### Finding the strain along [0001] under uniaxial stress that gives Mg2ZnO3 (P-3m1) a target band gap

Aim: find the strain along [0001] under uniaxial stress at which Mg2ZnO3 (P-3m1) has a band gap of 3.15 eV, within 0.01 eV, using PBEsol in FLEUR. Calculations can be done at -3, -2, -1 and 0 % and at no other settings.

Starting at -2 % gives 3.18 eV.

Too high. One run gives no direction, so the second is at -3 %, giving 3.24 eV.

Turning to the other side, a run at -1 % gives 3.13 eV.

No setting meets the target 3.15 eV. The neighbouring settings -2 % and -1 % bracket it without either result falling within tolerance, and -1 % comes closest with 3.13 eV. Linear interpolation between them puts the target near -1.4 %.